**Finding the strain along [100] under uniaxial stress that gives Cu5PdSn2 (Pm) a target transverse strain**

Which strain along [100] under uniaxial stress brings the transverse strain of Cu5PdSn2 (Pm) to -0.333 %, within 0.030 %? The answer is sought with PBEsol in GPAW 26.7.0. Calculations are available only at the following settings: -1, -0.5, +0.5 and +1 %.

The search begins at -1 %, with a result of 0.352 %. So far the result is too high. It is known that a crystal that is stretched in one direction usually shrinks across it. The search therefore continues with -0.5 % and obtains 0.177 %.

The linear estimate from the last two runs is about +0.96 %. We take +1 %, the nearest setting available, and obtain -0.348 %. The search is complete, since the result now meets the target of -0.333 % within the tolerance. It used three runs.